### La2AlFeO6 (P4/mmm): pressure required for a given mean nearest-neighbour distance

For La2AlFeO6 (P4/mmm), the mean nearest-neighbour distance is to be brought to 2.05 Å, within 0.01 Å, by choice of pressure. Each run is a calculation with PBE in Quantum ESPRESSO 7.5. Admissible settings: 0, 5, 10 and 20 GPa. No intermediate values can be computed.

First run: 0 GPa, result 2.07 Å.

The value so far is too high. Since pressure usually brings the atoms closer together, the next run uses 5 GPa. It gives 2.05 Å.

The tolerance is met, so no further run is needed.